Finding the strain along [100] under uniaxial stress that gives BaSrTa2O6 (Amm2) a chosen volume per atom

We look for the strain along [100] under uniaxial stress at which the volume per atom of BaSrTa2O6 (Amm2) reaches 13.764 Å³, within 0.008 Å³, using PBE in the unnamed plane-wave code. Runs can only be done at 0, +0.8, +1.6 and +2.4 %.

First, at 0 %: 13.668 Å³. Next comes +1.6 %, chosen because stretching a crystal usually gives it more volume and the value so far is too low. This run gives 13.749 Å³.

Not far enough yet. The next run, at +2.4 %, yields 13.791 Å³. The search ends without a match. Between the neighbouring settings +1.6 % and +2.4 % the results bracket 13.764 Å³, but both miss the tolerance. +1.6 % comes closest at 13.749 Å³. Interpolating linearly, the target would be reached at about +1.89 %.